# Candidates among crystals that contain molybdenum for a required maximum zone-centre phonon frequency without LO shift

For 14 crystals that contain molybdenum, the maximum zone-centre phonon frequency without LO shift is computed one by one with PET-MAD-S 1.6+D3(BJ) using UPET 0.3.1, until a value of 788 cm⁻¹ within 6 cm⁻¹ is found.

For each candidate, the mean nearest-neighbour distance from earlier calculations is given in the table below.

| candidate | structure | mean nearest-neighbour distance (Å) |
|---|---|---|
| WMoTe4 | P-6m2 | 2.723 |
| MoTeS | R3m | 2.518 |
| WMoTeS3 | P3m1 | 2.464 |
| WMoTe2Se2 | Pmn2_1 | 2.609 |
| WMoTeS3 | Cm | 2.450 |
| W2Mo2Te5S3 | Pm | 2.532 |
| MoSnS4 | I-4 | 2.277 |
| W2MoSeS5 | Cm | 2.416 |
| MoSeS | P-6m2 | 2.464 |
| WMoSe4 | P-6m2 | 2.527 |
| WMoO4 | P-6m2 | 2.033 |
| Mo2TeSe3 | Imm2 | 2.555 |
| WMoS4 | P-6m2 | 2.406 |
| W2Mo2Se3S5 | P3m1 | 2.437 |

For crystals that contain molybdenum, a lower maximum zone-centre phonon frequency without LO shift has mostly been found together with a larger mean nearest-neighbour distance in earlier results, and candidates are chosen on this basis.

The first crystal calculated is MoSnS4, with a maximum zone-centre phonon frequency without LO shift of 426 cm⁻¹. Too low a value calls for a smaller mean nearest-neighbour distance, and WMoO4, with 2.033 Å, is calculated next, yielding 786 cm⁻¹. The crystal looked for is thus identified, its result matching the target of 788 cm⁻¹.